Net spin moment per atom of SrRuO3 (I4/mcm) as a function of biaxial strain in the (001) plane

For SrRuO3 (I4/mcm), the biaxial strain in the (001) plane is varied until the net spin moment per atom lies within 0.003 μB of 0.314 μB. The net spin moment per atom at each setting is calculated with PW91 in SIESTA. Crystal structures were taken from earlier PBEsol relaxations. Runs are available only at 0, +0.75, +1.5 and +2.25 %.

Run 1 at 0 %: 0.323 μB. A run at one limit of the range gave a value that is too high. The search can only move inward from there. Next comes +1.5 %, with a result of 0.296 μB. A linear estimate from the last two runs puts the target near +0.50 %. The closest setting available is +0.75 %, and it yields 0.316 μB. The value falls inside the tolerance, and the search ends here.